At which biaxial strain in its plane does the film height of In2TeSe (single layer) come to 5.39 Å, to within 0.01 Å? Calculations with r2SCAN+SOC in the unnamed plane-wave code are used to find out. Runs are limited to 0, +0.75, +1.5 and +2.25 %.

Run 1 at 0 % gives 5.42 Å.

Starting from an end setting gave a result that is too high. The search therefore proceeds in the one direction left open, to +1.5 %, where the result is 5.35 Å.

A linear estimate from the last two points puts the target near +0.64 %. The run at +0.75 %, the closest available setting, gives 5.39 Å.

The result is within the tolerance, so no further runs are needed. Total: three runs.